# Finding a target bulk modulus among crystals that contain boron

Among 10 crystals that contain boron, we look for one with a bulk modulus of 354.96 GPa, within 10.00 GPa. We calculate candidates one by one with rVV10 in Quantum ESPRESSO 7.5. We already know the volume per atom of each candidate from previous calculations. The values are as follows.

| candidate | volume per atom (Å³) |
|---|---|
| BN (P-6m2) | 9.07 |
| BP (P-6m2) | 16.66 |
| BN (wurtzite) | 6.06 |
| BP (P6_3/mmc) | 16.55 |
| BN (P6_3/mmc) | 9.14 |
| BN (rock salt) | 5.54 |
| Al5BN6 (P-62m) | 12.64 |
| BP (zinc blende) | 11.95 |
| BN (R3m) | 9.05 |
| AlB5N6 (P-62m) | 9.84 |

Earlier results on crystals that contain boron point to a trend: where the volume per atom is larger, the bulk modulus is mostly lower. This trend guides the choice.

First we calculate AlB5N6, which gives a bulk modulus of 126.10 GPa. Too low. A smaller volume per atom should help, so we try BN (rock salt) (5.54 Å³) and get 353.93 GPa. This crystal meets the requirement, and we end the search.